### Worked example: the biaxial strain in the (0001) plane at which Si6SnC (R3m) reaches a given volume per atom

For Si6SnC (R3m) we seek the biaxial strain in the (0001) plane that brings its volume per atom to 19.87 Å³, allowing a tolerance of 0.02 Å³. The calculations are run with GFN1-xTB in tblite. It should be borne in mind that the computations are limited to 0, +0.5, +1 and +1.5 %.

The first run, at 0 %, gives 19.77 Å³. As the current value is too low and stretching a crystal usually gives it more volume, the search moves to +0.5 %. This gives 19.88 Å³. We are within the tolerance, so the search is complete.